Target: a minimum direct gap of 3.87 eV for Cs2SnCl6 (Fm-3m), within 0.01 eV. Variable: biaxial strain in the (001) plane. Method: HSE06@PBE in GPAW 26.7.0. All crystal structures come from a prior relaxation with PBEsol. Runs are available only at -3, -2, -1 and 0 %.

At -3 % the result is 3.79 eV. The first run used the setting at one end of the range, and its value came out too low. That leaves only the settings on one side, so -1 % is tried next. It gives 3.93 eV. By a linear estimate the target lies at about -1.9 %. The next run is at the nearest available setting, -2 %: 3.86 eV. This is within tolerance. The search ends.